Which of these 11 crystals that contain magnesium has a band gap of 2.2 eV, within 0.1 eV? We find out by calculating one candidate after another with HSE06@PBE in GPAW. All structures were first relaxed with PBEsol. The calculations here then started from them. Known beforehand, the mean atomic mass of the candidates:

```
candidate     structure  mean atomic mass (u)
Mg2Cd2Te3Se        Fmm2                 91.90
MgPbSb4O12        P-31m                 50.59
NaLaMg4Bi4         P2/m                109.50
CaMg3CdO5          Imm2                 30.54
MgAlInO4           Imma                 32.87
MgSiAs2           I-42d                 50.56
BaMgAg2P2O8       P-3m1                 40.52
MgHg2PbS4          P3m1                 95.12
Mg3Si2GeP3N3       P31m                 28.05
MgZn2S3            Imm2                 41.87
Mg2ZrHfO6         Fm-3m                 41.43
```

Earlier results on crystals that contain magnesium link the two properties. Where the mean atomic mass is higher, the band gap is mostly smaller, and this guides which candidate to try.

Starting with MgPbSb4O12, we get a band gap of 3.5 eV. Since that is too high, we pick a crystal with a higher mean atomic mass, namely Mg2Cd2Te3Se at 91.90 u. It gives 2.2 eV. This crystal meets the condition, and the search ends here.